## Sheets that contain sulfur screened by ionisation energy

With rVV10 in Quantum ESPRESSO, 9 sheets that contain sulfur are calculated one at a time until an ionisation energy within 0.07 eV of 4.95 eV is found. Values of band gap from earlier calculations are given for all candidates in the table below.

| candidate | form | band gap (eV) |
|---|---|---|
| Ge2SeS | 4 layers | 1.16 |
| SnS | single layer | 1.50 |
| GeS | 2 layers | 1.57 |
| HfS2 | 2 layers | 0.75 |
| Bi2S3 | single layer | 1.09 |
| GeSnBi4S8 | 2 layers | 0.64 |
| PdS2 | single layer | 1.16 |
| Sb2S3 | single layer | 0.76 |
| MoS2 | single layer | 1.60 |

Among sheets that contain sulfur, earlier calculations indicate that a larger band gap usually goes with a lower ionisation energy, and the search is guided accordingly. First to be calculated is Sb2S3, with 6.12 eV. The result exceeds the target. The next candidate therefore has a larger band gap: SnS (1.50 eV), which gives 4.79 eV. Since the value lies below the target, Ge2SeS is chosen for its smaller band gap of 1.16 eV. Its result is 4.94 eV. This crystal meets the target of 4.95 eV, which concludes the search after three runs.